**Films with (110) faces that contain oxygen: selection by ionisation energy**

Target: ionisation energy of 5.91 eV, tolerance 0.10 eV, among 9 films with (110) faces that contain oxygen. Ionisation energy is computed per candidate, using PBEsol in VASP.

Earlier calculations supply mean nearest-neighbour distance for all candidates, listed below.

| candidate | crystal structure | film | mean nearest-neighbour distance (Å) |
|---|---|---|---|
| Mg4ZnO5(110) | I4/m | 9.4 Å | 2.0162 |
| Si2N2O(110) | Cmc2_1 | 14.1 Å | 1.6606 |
| SnO2(110) | rutile | 10.1 Å | 2.0290 |
| GeO2(110) | rutile | 12.5 Å | 1.8489 |
| LaSO(110) | Cmce | 10.7 Å | 2.2092 |
| BiVO4(110) | I4_1/amd | 7.7 Å | 1.8174 |
| Sr2InPO6(110) | Fm-3m | 10.9 Å | 1.9345 |
| NaSbO2(110) | C2/c | 9.2 Å | 2.0623 |
| Y2Si2O7(110) | C2/m | 5.4 Å | 1.7361 |

Guide for the selection: in earlier results for films with (110) faces that contain oxygen, mean nearest-neighbour distances and ionisation energies mostly move in opposite directions. Run 1, LaSO(110): 3.54 eV. The result is below target, so GeO2(110), with a smaller mean nearest-neighbour distance of 1.8489 Å, is next. It gives 7.92 eV. The last two points, joined by a straight line, reach the target at mean nearest-neighbour distance ≈ 2.0142 Å. Next Mg4ZnO5(110) (2.0162 Å): 4.79 eV. Line through the last two results: mean nearest-neighbour distance ≈ 1.9563 Å. Nearest candidate left is Sr2InPO6(110) at 1.9345 Å. It gives 5.26 eV. Search closed without a match. From the results so far and the selection rule, the wanted crystal should have a mean nearest-neighbour distance between 1.8489 Å and 1.9345 Å, but none of the untried candidates falls in that range. Closest result: 5.26 eV for Sr2InPO6(110).